### Ag (P6_3/mmc): the pressure that gives a chosen mean nearest-neighbour distance

At which pressure does the mean nearest-neighbour distance of Ag (P6_3/mmc) come to 2.8514 Å? The tolerance is 0.0030 Å. Runs are done with r2SCAN in the unnamed code. The available settings are 0, 2.5, 5 and 7.5 GPa. No others can be run.

The search starts at 5 GPa, which gives 2.8583 Å. Pressure usually brings the atoms closer together. The value so far is too high. So 7.5 GPa is tried next. It gives 2.8414 Å. No setting reaches the target of 2.8514 Å. The neighbouring settings 5 GPa and 7.5 GPa give results on either side of it. Neither result is within the tolerance. The closer one is 5 GPa, with 2.8583 Å. A straight line between the two results reaches the target at about 6.0 GPa.